## Tuning the electron affinity of MoSeS (single layer) through the biaxial strain in its plane

To find the biaxial strain in its plane at which MoSeS (single layer) has an electron affinity of 4.50 eV, within 0.03 eV, a series of r2SCAN calculations was run in VASP. Only the settings -2, -1, 0, +1 and +2 % were available for the runs.

We start at 0 %, where the calculation yields 4.21 eV. To learn which way the value moves, a second run is made at -1 %, since the result so far is too low. This run gives 4.07 eV. According to a straight line through the previous two runs, the target lies at about +2.1 %. At +2 %, the setting closest to this, the calculation gives 4.51 eV. The value is close enough to the target, and the search ends after three runs.